### Which of the crystals that contain boron has the wanted maximum zone-centre phonon frequency without LO shift

The aim is to find, among 10 crystals that contain boron, a crystal whose maximum zone-centre phonon frequency without LO shift is 582.47 cm⁻¹, to within 20.00 cm⁻¹. Candidates are calculated one after the other using MACE-MPA-0 in MACE. The mean atomic mass of each candidate is already known and listed below.

```
candidate         mean atomic mass (u)
Al2GaBN4 (P3m1)                  23.82
InB4Sb4As (R3m)                  72.00
FeMoB2 (Pmc2_1)                  43.35
B4SbAsP2 (Cm)                    37.73
ZrHfB2 (P4/mmm)                  72.83
GeB4 (R-3m)                      23.17
MnFe2CoB2 (Fmm2)                 41.20
TaNb3B3C (R3m)                   63.01
GaB5P6 (Cm)                      25.80
ZrB (rock salt)                  51.02
```

For crystals that contain boron, earlier results point to a simple pattern: the mean atomic mass and the maximum zone-centre phonon frequency without LO shift tend to move in opposite directions. A higher mean atomic mass mostly means a lower maximum zone-centre phonon frequency without LO shift, and the choice follows from that.

A first calculation for GeB4 yields a maximum zone-centre phonon frequency without LO shift of 775.87 cm⁻¹.

Too high. Moving to a higher mean atomic mass, the next choice is B4SbAsP2 (37.73 u), which yields 571.01 cm⁻¹.

This crystal is within the tolerance, and the search is complete.